To identify a crystal with an effective electron mass of 0.33 mₑ (tolerance 0.01 mₑ) among 10 crystals that contain aluminium, candidates were calculated sequentially with LDA in SIESTA. The input structures were relaxed with PBE prior to this work.

Values of minimum direct gap for each candidate, from earlier calculations, are listed below.

```
candidate   structure  minimum direct gap (eV)
ScAlN2           R-3m                      1.5
MgZnAl4O8       F-43m                      4.4
AlGaSbP           R3m                      0.3
Al4Sb2AsP          P1                      0.6
YAlGaN3            Cm                      2.4
Al3SbAs2         Imm2                      1.1
Al2CdSe4       spinel                      1.2
Al6Sb2As3P       P3m1                      0.3
Cs2Al2SO3        R-3m                      3.3
GaAlSb2            Cm                      0.3
```

In earlier results for crystals that contain aluminium, minimum direct gap and effective electron mass mostly increase together. Candidates are chosen accordingly. For AlGaSbP, the first candidate, the calculated effective electron mass is 0.14 mₑ. Below target. Next is Al2CdSe4, with a larger minimum direct gap (1.2 eV). Result: 0.07 mₑ. The result for Al2CdSe4 does not follow the trend in minimum direct gap. The search is continued with this in mind. Since the value is below the target, Cs2Al2SO3 is chosen next for its larger minimum direct gap of 3.3 eV. It yields 0.33 mₑ. This meets the target of 0.33 mₑ, so the search ends with this crystal after three runs.